# Finding the biaxial strain in the (001) plane that gives ZrTi2PtSi4 (Pm) the wanted mean nearest-neighbour distance

The goal is a mean nearest-neighbour distance of 2.4724 Å for ZrTi2PtSi4 (Pm), within 0.0010 Å. We change the biaxial strain in the (001) plane and calculate the mean nearest-neighbour distance with PET-OMat-S, using UPET. Only the settings -1.5, -1, -0.5 and 0 % can be used for the runs.

The first run is at 0 %. It gives 2.4941 Å. The current value is too high. Because stretching a crystal usually moves its atoms apart, the next setting is -1 %. This run gives 2.4795 Å. A straight line through the last two points crosses the target near -1.49 %. The closest setting we can run is -1.5 %. It gives 2.4725 Å. We are close enough to 2.4724 Å now, so we stop. In total we made three runs.